Finding a match for a specified band gap among sheets that contain indium

To find a crystal among 13 sheets that contain indium whose band gap equals 0.8 eV within 0.1 eV, we calculated the band gap candidate by candidate using LDA in SIESTA.

Values of the mean nearest-neighbour distance for all candidates are available from earlier calculations and are listed below.

```
candidate,form,mean nearest-neighbour distance (Å)
In2SeS,3 layers,2.582
ScInSe3,single layer,2.642
InBiTe3,single layer,2.979
GaInS2,2 layers,2.426
Ga3In3Te2Se4,single layer,2.541
In2Te5,2 layers,2.813
Ga2InSb3Te9,single layer,2.887
GaIn3Te2Se2,single layer,2.627
TaInPCl,single layer,2.489
InSe,single layer,2.636
InBiTeSe2,single layer,2.835
BaIn2Te4,single layer,3.028
GaIn3SeS3,single layer,2.459
```

For sheets that contain indium, a larger mean nearest-neighbour distance has mostly been found alongside a smaller band gap in earlier results, which informed the order in which candidates were examined. The initial calculation, for BaIn2Te4, gives 0.5 eV. The value falls short of the target, and we therefore selected Ga2InSb3Te9, whose mean nearest-neighbour distance of 2.887 Å is smaller. Its calculation gives 0.0 eV. The value for Ga2InSb3Te9 departs further from the target, against the expected trend, so the mean nearest-neighbour distance evidently does not determine the outcome on its own. We nevertheless continued the search. As the value lies below the target, the search continued with InSe, which has a smaller mean nearest-neighbour distance of 2.636 Å and gives 1.7 eV. A straight line through the last two results puts the target at a mean nearest-neighbour distance of about 2.769 Å. Of those left, In2Te5 comes nearest (2.813 Å), and it gives 0.8 eV. This candidate is accordingly the crystal in question, which brought the search to an end.